Here we look for a crystal among 8 crystals that contain caesium with an effective electron mass of 1.501 mₑ, within 0.050 mₑ, calculating the effective electron mass with r2SCAN in GPAW candidate by candidate. Here are the candidates together with their band gap, as found in earlier calculations.

```
candidate    structure  band gap (eV)
CsAu3Se2         P-3m1            2.3
CsCdBr2Cl       P4/mmm            1.6
CsMo2BiO8        P-3m1            3.8
CsLuC2O6          C2/c            5.0
CsKSn2P2          P3m1            1.0
Cs2Sr2BrCl5     I4/mmm            5.4
Cs2NaYCl6        Fm-3m            5.6
CsKPtC2           P2/m            0.8
```

The choice here is guided by earlier results for crystals that contain caesium, where a larger band gap has mostly come with a larger effective electron mass.

1. A first calculation for CsCdBr2Cl yields an effective electron mass of 0.217 mₑ.
2. That is too low, so the next candidate has a larger band gap: Cs2NaYCl6, with 5.6 eV. It gives 1.467 mₑ.

This is the crystal that was being looked for, so the search ends here.